Here it is shown how one of 16 crystals with the cubic perovskite structure can be found with a formation energy within 0.07 eV/atom of −0.94 eV/atom. Each calculation is made with PET-OMat-S in UPET and covers a single candidate. From earlier calculations, the mean nearest-neighbour distance is already available for every candidate. These values are shown below.

```
candidate  mean nearest-neighbour distance (Å)
RbGeBr3                                  3.021
CsPbI3                                   3.462
CsSrI3                                   3.507
RbHgBr3                                  3.058
CuPbH3                                   2.041
CsPbCl3                                  3.105
NaGeI3                                   3.209
SrCuH3                                   2.037
RbPbBr3                                  3.239
CsCaCl3                                  2.961
CsHgCl3                                  2.924
KCrH3                                    2.110
KVH3                                     2.124
PrFeS3                                   2.467
KSnI3                                    3.389
BaCuH3                                   2.131
```

Earlier results for crystals with the cubic perovskite structure show that those with a larger mean nearest-neighbour distance mostly have a lower formation energy. This is used to guide the choice of the next candidate.

To begin with, the formation energy of RbPbBr3 is calculated. It is −1.38 eV/atom. A smaller mean nearest-neighbour distance should bring the value up, so CsHgCl3 is chosen, with 2.924 Å. Its result is −1.34 eV/atom. The result lies below the target. For this reason PrFeS3 is taken next, as its mean nearest-neighbour distance is smaller (2.467 Å). A value of −0.94 eV/atom is obtained. With this crystal the target is reached, so no further candidates need to be calculated.